The question is at which strain along [111] under uniaxial stress the transverse strain of MnCoRhGe (F-43m) reaches 0.563 %, within 0.060 %. We answer it with PBEsol calculations in the unnamed plane-wave code. Runs exist for -2, -1, +1 and +2 %. Those are the only settings we can pick from.

Starting at −1 %, the result is 0.285 %. The value so far is too low. We know that a crystal that is stretched in one direction usually shrinks across it, so the next setting should lie on the side that corrects this. That points to −2 %, which gives 0.573 %. With 0.573 % at −2 %, the target is met, after two runs altogether. If we interpolate between the runs, exactly 0.563 % would come at about −1.97 %.